Aim of this experiment: find the shear strain between [0001] and [11-20] that brings the minimum optical phonon frequency of InTlS2 (R-3m) to 34.94 cm⁻¹ (tolerance 1.00 cm⁻¹). Method: PBEsol, as implemented in GPAW 26.7.0. Each run must use one of the settings 0, +2.25, +4.5 and +6.75 %. Other settings are not available.

The first run, at +2.25 %, gives 41.81 cm⁻¹.

Too high. To learn the direction, we make a second run at +6.75 %, which yields 23.59 cm⁻¹.

A straight line through the two latest points gives about +3.9 %. We run the nearest available setting, +4.5 %, and get 34.35 cm⁻¹.

This lies within the tolerance around the target of 34.94 cm⁻¹, so the search ends after three runs.